Which biaxial strain in the (001) plane gives Zn2GaPN4 (I-4) a maximum zone-centre phonon frequency without LO shift of 897.6 cm⁻¹, within 1.0 cm⁻¹? Runs with HSE06 in the unnamed code settle it. Runs are possible only at the following settings: 0, +1, +2 and +3 %.

At 0 % the result is 905.3 cm⁻¹. Starting at the extreme setting left a value that is too high. Every remaining setting lies on one side. The next run uses +1 % and gives 898.3 cm⁻¹. Close enough to the target. Search finished after two runs.